Our goal: tune the biaxial strain in the (001) plane until the density of Cu2ZnSnSe4 (I-42m) comes to 5.332 g/cm³, to within 0.008 g/cm³. Each run is a PBE calculation done in Quantum ESPRESSO. Keep in mind that runs are possible only at 0, +1.5, +3 and +4.5 %, and at no other setting.

First we try 0 %. The result is 5.437 g/cm³. The result is too high. It helps to recall that stretching a crystal usually lowers its density. Following that, we try +1.5 %, which gives 5.382 g/cm³. If we draw a straight line through the last two points, it hits the target near +2.9 %. So we run at +3 %, the closest available setting, and get 5.331 g/cm³. That is within the tolerance of the target, so the search ends here.